We want to find the biaxial strain in the (10-10) plane that brings the minimum direct gap of GaN (wurtzite) to 2.53 eV, give or take 0.02 eV, using G0W0@PBEsol in VASP. We took structures that had already been relaxed with PBE. Runs can be done at 0, +0.8, +1.6 and +2.4 %, but not at any setting in between or beyond.

We start at 0 % and get 2.85 eV. The value from the first run, taken at one end of the settings, is too high. Settings on one side are all that is left to try. Next comes +1.6 %, giving 2.52 eV.

This lies within the tolerance, and we stop here after two runs. If we interpolate between the runs, the value of exactly 2.53 eV falls at about +1.552 %.